Here the search runs over crystals, not settings: 8 crystals that contain hafnium, each calculated in turn with r2SCAN in GPAW, until one has an effective electron mass of 2.53 mₑ within 0.08 mₑ. The structures used here come from an earlier relaxation with r2SCAN+D3(BJ), a different method.

The table below lists the band gap of every candidate, taken from earlier calculations.

```
candidate          band gap (eV)
HfSnCl8 (P2)                 2.9
HfSnS4 (P-3m1)               1.4
HfSe2 (CdI2 type)            0.8
HfCl4 (P2/c)                 4.4
Hf2SnS6 (C2/m)               1.0
HfSnCl8 (P-1)                3.0
Zr2HfSe6 (R-3)               0.7
HfS2 (CdI2 type)             1.4
```

For crystals that contain hafnium, earlier results suggest that the effective electron mass is mostly larger when the band gap is larger. We let this guide the search. The calculation for Hf2SnS6, the first candidate, gives 0.60 mₑ. Since the value is too low, the next candidate has a larger band gap: HfSnCl8 (P-1) with 3.0 eV, giving 1.97 mₑ. This lies below the target. A crystal with a larger band gap comes next, namely HfCl4 (4.4 eV), and the result is 2.52 mₑ. That matches 2.53 mₑ closely enough, and we have found our crystal.